The aim was a band gap of 2.788 eV for AlBiO3 (R3c), within 0.004 eV, by varying the pressure. Calculations used LDA in VASP. The structures used here had been relaxed with PBEsol. Only 0, 2.5, 5 and 10 GPa are available as settings for the runs.

A first calculation at 0 GPa yields 2.834 eV.

An extreme setting was tried first. It gave a value that was too high, which left settings on one side only. The second run, with 5 GPa, gave 2.789 eV.

The target was 2.788 eV, and this result is within the tolerance. The search ended after two runs.